Goal: the strain along [010] under uniaxial stress at which LaScHf2O7 (C2) has a minimum direct gap of 4.55 eV, within 0.01 eV. Calculations with PBE in CP2K 2026.2. All structures had been relaxed with PBEsol before these calculations. The settings are limited to -0.8, 0, +0.8 and +1.6 %.

The first setting, 0 %, gives 4.59 eV. The value is above target. One run does not show which way to go, so +1.6 % is tried next, giving 4.64 eV. The last two points, joined by a straight line, give about -1.28 %. Closest available is -0.8 %, giving 4.54 eV. This is within tolerance, and the search ends after three runs.